## A search among crystals of space group R3m for a given bulk modulus

A bulk modulus of 194.9 GPa, within 7.0 GPa, is to be found among 17 crystals of space group R3m. Calculations with PET-OMAD-S in UPET are carried out for one candidate at a time. For each candidate, the volume per atom has already been calculated. The values are given below.

```
candidate    volume per atom (Å³)
Al4Sb3As                     27.5
B5As2P3                      12.4
Ga5AsP2N2                    16.8
Zn3CdTeSe3                   25.1
Mg3BeSeS3                    21.2
Zn3Hg2SeS4                   22.1
Al2B2Sb3As                   21.9
AlInAs2                      25.5
AlGa4P5                      20.2
Zr2Hf2N3                     13.2
ZrHf2N4                      13.1
ZnHgS2                       22.1
NbVCO                        10.1
LuYBiAs                      26.3
SiGe4SnN8                    10.2
Ge4PbTe2Se3                  24.7
InBP2                        17.8
```

For crystals of space group R3m, a larger volume per atom has mostly been found to go with a lower bulk modulus in earlier results, and the choice of the next candidate is guided accordingly.

1. As the first candidate, Ge4PbTe2Se3 is taken. Its bulk modulus comes out as 39.0 GPa.
2. Since the value falls short of the target, a candidate with a smaller volume per atom is chosen, namely SiGe4SnN8 (10.2 Å³). The calculation yields 231.6 GPa.
3. A straight line through the last two results places the target at a volume per atom of about 13.0 Å³. Of the candidates left, ZrHf2N4 comes nearest, with 13.1 Å³, and it gives 212.5 GPa.
4. A linear estimate from the last two results puts the target at a volume per atom of about 15.8 Å³. The closest remaining candidate is Ga5AsP2N2 (16.8 Å³), for which 96.3 GPa is obtained.
5. From a straight line through the two most recent results, a volume per atom of about 13.7 Å³ is expected to meet the target. The next candidate is Zr2Hf2N3, whose volume per atom of 13.2 Å³ comes closest, and the result is 196.0 GPa.

The target of 194.9 GPa is met within the tolerance, and the search among the crystals ends here.